# Tuning the Fermi velocity of HgPd (P4/mmm) by shear strain between [100] and [001]

This search finds the shear strain between [100] and [001] for which HgPd (P4/mmm) reaches a Fermi velocity of 9.72 ×10⁵ m/s, with a tolerance of 0.01 ×10⁵ m/s. Runs use LDA (VWN) in FLEUR. Crystal structures were relaxed beforehand with r2SCAN. Runs are possible only at 0, +1.5, +3 and +4.5 %.

The first run, at 0 %, gives 9.76 ×10⁵ m/s.

The first run already used a setting at the end of the range, and its value came out too high. That leaves only the settings on one side of it, so the next run uses +3 %. It gives 9.72 ×10⁵ m/s.

With this result inside the tolerance, the search ends. It took two runs.